The search looks among 14 films with (0001) faces for one with an ionisation energy of 5.9 eV, within 0.1 eV. Each candidate is calculated in turn with PBEsol in CP2K.

For each candidate, the band gap was calculated earlier. These values appear below.

| candidate | crystal structure | film | band gap (eV) |
|---|---|---|---|
| AlCoO3(0001) | R-3 | 17.1 Å | 0.68 |
| In2O3(0001) | R-3c | 14.5 Å | 1.20 |
| Ga2O3(0001) | R-3c | 6.7 Å | 2.92 |
| Si5S2O8(0001) | – | 9 Å, S at the surface | 2.84 |
| SiO2(0001) | – | 9 Å, O at the surface | 3.64 |
| Ga2Se3(0001) | P6_122 | 6.4 Å | 1.66 |
| Te(0001) | P3_121 | 6.0 Å | 0.55 |
| Al2O3(0001) | R-3c | 10.8 Å | 4.92 |
| Rh2S3(0001) | R-3c | 10.6 Å | 0.37 |
| Si5Se2O8(0001) | – | 9 Å, Se at the surface | 2.33 |
| AlN(0001) | P6_3/mmc | 6.3 Å | 3.31 |
| GeO2(0001) | P3_221 | 7.6 Å | 2.56 |
| Ge3N4(0001) | P6_3/m | 4.6 Å | 0.35 |
| AlGaO3(0001) | R-3 | 17.7 Å | 3.74 |

For films with (0001) faces, earlier results link a larger band gap with a higher ionisation energy in most cases. The choice of the next candidate followed this rule. First, Ga2O3(0001) is tried. It gives an ionisation energy of 7.4 eV. This lies above the target. A smaller band gap is needed. AlCoO3(0001) has 0.68 eV and gives 5.9 eV. The crystal meets the condition. The search took two runs.